## Picking out one of the crystals that contain bismuth by its volume per atom

Among 15 crystals that contain bismuth, I looked for one with a volume per atom of 18.0 Å³ (within 1.0 Å³), calculating the candidates one after another with PBEsol in VASP 6.6.1.

The mean atomic mass, known beforehand for all candidates, is given in the table below.

```
candidate     structure  mean atomic mass (u)
Cs2LiBiBr6       P4/mmm                 96.12
Li2BiAsO6          P4/m                 39.38
TaV2BiO10            P4                 46.56
Bi2SeO2          I4/mmm                105.79
Mn2NiCuBi2        P-4m2                108.35
CsRbTlBiCl6       F-43m                 84.44
FeBiI            Pmn2_1                130.58
PtSnBi2O6           R-3                 82.77
Al3BiO6              R3                 38.59
Ba3SrBi2O9        P-3m1                 70.77
AlGaBiAs     I2_12_12_1                 95.15
Al3Ga3Bi2N4          Cm                 63.68
KZr2BiO6          I-42m                 52.65
LaIn2BiO6           R32                 67.35
LaFe2BiO6        P4/mmm                 55.56
```

Earlier results for crystals that contain bismuth show that those with a higher mean atomic mass mostly have a larger volume per atom, which helps guide the choice of the next candidate. First up is FeBiI, with a result of 23.7 Å³. Being too high, this calls for a candidate with a mean atomic mass that is lower. Mn2NiCuBi2, at 108.35 u, gives 18.7 Å³. This crystal fits the requirement, so no further candidates need to be checked.